Using PW91 in ABINIT, we will calculate the band gap of 11 crystals that contain phosphorus one by one until we find one at 0.973 eV, allowing a deviation of 0.040 eV. One detail to keep in mind is that the crystal structures were relaxed with PBE before these calculations were made.

To guide the choice, the table below gives the known mean atomic mass for every candidate.

| candidate | structure | mean atomic mass (u) |
|---|---|---|
| AlGaInP3 | P3m1 | 50.74 |
| Al3GaSbAs2P | Amm2 | 56.66 |
| Al3GaSb3P | Amm2 | 68.37 |
| MoP2 | C2/m | 52.63 |
| Al3GaSb2AsP | Pm | 62.51 |
| Ti2PBr | P-6m2 | 51.65 |
| Ru2AsP | Pmc2_1 | 77.01 |
| Al2AsP | R3m | 39.96 |
| Ti4P2IBr | P-6m2 | 57.53 |
| B4SbP3 | P-43m | 32.24 |
| Ti2PI | P-6m2 | 63.40 |

What do earlier results for crystals that contain phosphorus tell us? Mostly, a higher mean atomic mass goes together with a smaller band gap, and we will let this guide the choice.

As a first try, Al3GaSb3P gives 0.198 eV. Because the result is too low, we choose AlGaInP3, whose mean atomic mass of 50.74 u is lower. Its result is 0.951 eV. That value is close enough to the target of 0.973 eV, and this crystal is the one the search was after. It took two runs.